The task: find which of 12 films with (010) faces reaches an ionisation energy of 4.70 eV, within 0.10 eV, calculating one candidate at a time with r2SCAN in VASP 6.6.1.

Earlier calculations supply the following values of mean nearest-neighbour distance:

```
candidate           crystal structure    film  mean nearest-neighbour distance (Å)
HfMoO5(010)                        Cm   7.7 Å                                 1.85
GeSnO4(010)                      Cmmm  10.0 Å                                 1.93
NbVO5(010)                         Cm   3.7 Å                                 1.74
Al3GaIn2As3P3(010)                 Cm  18.2 Å                                 2.41
AlGaInAs3(010)                   Imm2  10.3 Å                                 2.48
Ga4InP5(010)                       Cm   5.8 Å                                 2.35
Zn5HgTe6(010)                      Cm  13.0 Å                                 2.63
HfGeO4(010)                      Cmmm   6.6 Å                                 1.90
Sc3In2N5(010)                    Immm   9.1 Å                                 2.24
Al2GaSb2As(010)                  Imm2  19.1 Å                                 2.53
Ge2BiSbTe5(010)                    Cm  12.1 Å                                 2.79
Na3BiO4(010)                     P2/c  13.4 Å                                 2.18
```

For films with (010) faces, earlier results link a larger mean nearest-neighbour distance to lower values of ionisation energy in most cases, which guides the choice of candidate.

For HfGeO4(010), the first candidate, the ionisation energy is 7.85 eV. This is above the target. A candidate with a larger mean nearest-neighbour distance should help, and Ge2BiSbTe5(010) has one, at 2.79 Å. Its result is 4.72 eV. That meets the target of 4.70 eV, and the search stops after two runs.